## Finding the uniaxial strain along z that gives C (diamond) a chosen volume per atom

Here we want to know what uniaxial strain along z brings the volume per atom of C (diamond) to 5.84 Å³, within a tolerance of 0.01 Å³. Each step is a calculation with PBE using the unnamed code. In this tutorial, the only settings we can run are -3, -2.5, -2, -1.5, -1, -0.5, 0, +0.5, +1, +1.5, +2 and +2.5 %.

The first calculation, at 0 %, gives 5.69 Å³. So far the value is too low. Since stretching a crystal usually gives it more volume, the next setting should lie on the side this points to, so we try +1.5 %. It gives 5.78 Å³.

A straight line through the last two runs reaches the target at about +2.50 %. The nearest available setting is +2.5 %, which gives 5.84 Å³. That is within the tolerance of the target, so the search is finished.

All of the runs discussed so far are collected in the following table, from first to last.

| strain (%) | volume per atom (Å³) |
|---|---|
| 0 | 5.69 |
| 1.5 | 5.78 |
| 2.5 | 5.84 |